To find the share of Ag replaced by Pt at which Ag (fcc) has a volume per atom of 16.2 Å³, within 0.1 Å³, a series of revPBE calculations was run in GPAW. Only the settings 0, 25, 50, 75 and 100 % were available for the runs.

At 50 %, the first calculation gives a value of 16.8 Å³. The value is above the target. Since one run alone does not indicate the direction, a second calculation follows at 100 %, yielding 15.8 Å³. According to a straight line through the previous two runs, the target lies at about 80 %. At 75 %, the setting closest to this, the calculation gives 16.2 Å³. The result lies within the tolerance, and the search is complete after three runs.

Each run mentioned above appears in the table that follows, in the order in which it was performed.

```
share replaced (%)  volume per atom (Å³)
50                                  16.8
100                                 15.8
75                                  16.2
```